Among 14 crystals that contain silicon, we look for one whose band gap equals 6.17 eV, within 0.20 eV, calculating one candidate after another with B3LYP in the unnamed plane-wave code. Before these calculations, we relax all crystal structures with r2SCAN. We already know the mean atomic mass of each candidate. The values follow.

| candidate | mean atomic mass (u) |
|---|---|
| TiSi3O8 (P-4m2) | 22 |
| ZnCu2SiS4 (Pmn2_1) | 44 |
| TiSi3O8 (C2/m) | 22 |
| Ca3SiO (Imma) | 33 |
| SiGeO4 (P2) | 27 |
| Li2ZnSiS4 (Pmn2_1) | 29 |
| CdCu2SiTe3Se (Cm) | 91 |
| Si3GeO8 (C2/m) | 24 |
| ZrSiO4 (P2) | 31 |
| Na2La2Si3O10 (I4/mmm) | 33 |
| Zr2Si3GeO12 (P2) | 30 |
| CdCu2SiSeS3 (Cm) | 55 |
| ZrSi3Ge2O12 (P1) | 28 |
| ZnAu2SiS4 (Pmn2_1) | 77 |

For crystals that contain silicon, earlier results indicate that the mean atomic mass and the band gap mostly move in opposite directions. The search therefore picks candidates by their mean atomic mass.

The search begins with CdCu2SiTe3Se. Its band gap comes out at 1.51 eV. Since the value is too low, the next choice is ZnCu2SiS4, with a lower mean atomic mass of 44 u. The calculation returns 3.02 eV. The result lies below the target. We move to a lower mean atomic mass and take TiSi3O8 (P-4m2) (22 u), which yields 6.28 eV. That identifies the crystal in question, which ends the search after three runs.